Which of these 8 crystals that contain arsenic reaches a Young's modulus of 85 GPa, within 1 GPa? Candidates are calculated singly with GFN1-xTB in tblite.

From earlier calculations, the candidates have the following values of volume per atom.

| candidate | structure | volume per atom (Å³) |
|---|---|---|
| Al5GaAs6 | P31m | 22.037 |
| Al2Ga2SbAs3 | Pm | 23.833 |
| Al4GaIn3As2P6 | Cm | 23.173 |
| In8As5P3 | Amm2 | 27.455 |
| In6SbAsP4 | C2 | 27.823 |
| Al8AsP7 | P3m1 | 21.453 |
| In2AsP | Ama2 | 27.243 |
| Al5As3P2 | R3m | 21.490 |

Earlier results for crystals that contain arsenic show volume per atom and Young's modulus mostly moving in opposite directions: a larger volume per atom, a lower Young's modulus. The next candidate is chosen accordingly.

We start with Al2Ga2SbAs3: 67 GPa. Too low, so the next pick has a smaller volume per atom: Al8AsP7, 21.453 Å³, giving 93 GPa. A linear estimate places the target at about 22.185 Å³ in volume per atom. Of the remaining crystals, Al5GaAs6 (22.037 Å³) is nearest. Result: 75 GPa. By a straight line through the last two points, the target needs a volume per atom near 21.713 Å³. Al5As3P2, with 21.490 Å³, is closest among the rest and yields 83 GPa. Solution. To reach 85 GPa, the wanted crystal would need a volume per atom between 21.453 Å³ and 21.490 Å³, as follows from the results and the search rule. No untried candidate falls in this interval, and the search closes here. The closest value obtained was 83 GPa, for Al5As3P2.